**Searching crystals of space group C2/m for a wanted formation energy**

Among 12 crystals of space group C2/m, we are looking for one whose formation energy is −2.8233 eV/atom, to within 0.1000 eV/atom. Each candidate is calculated in turn with MACE-MPA-0 in MACE 0.3.16. For each candidate, the mean nearest-neighbour distance is already known from earlier calculations. The values are collected in the following table.

| candidate | mean nearest-neighbour distance (Å) |
|---|---|
| Hf4Al6AgAu | 2.78 |
| Ni12PdPt2 | 2.49 |
| CdPb4Te5 | 3.19 |
| Au4Mo | 2.84 |
| ScInSi2O7 | 1.73 |
| ZrPtSn2Se8 | 2.62 |
| Al5Cu3Ru2 | 2.51 |
| ZnAl4CdO8 | 1.89 |
| FeCoPt | 2.61 |
| KSb2 | 3.12 |
| BaMg2Hg3O6 | 2.09 |
| Co3Bi2Te2 | 2.53 |

Earlier results for crystals of space group C2/m show that those with a larger mean nearest-neighbour distance mostly have a higher formation energy as well. We use this to guide the choice among the candidates. The first candidate is ZrPtSn2Se8, and its formation energy comes out at −0.5623 eV/atom. The result is above the target. We therefore move to a smaller mean nearest-neighbour distance and try ScInSi2O7 (1.73 Å), which gives −2.8685 eV/atom. This is the crystal that meets the target, found after two runs.